The pressure at which MgAlGaSe4 (I-4) has a lattice parameter c of 10.68 Å (tolerance 0.01 Å) is determined from a series of LDA calculations with CP2K. Calculations are available only at 0, 1, 2 and 4 GPa.

Starting at 1 GPa, the value obtained is 10.63 Å.
It is known that pressure usually shortens the lattice parameters. As the value so far is too low, the search continued with 0 GPa. The result was 10.68 Å.
This is within the tolerance of the target, and the search ends.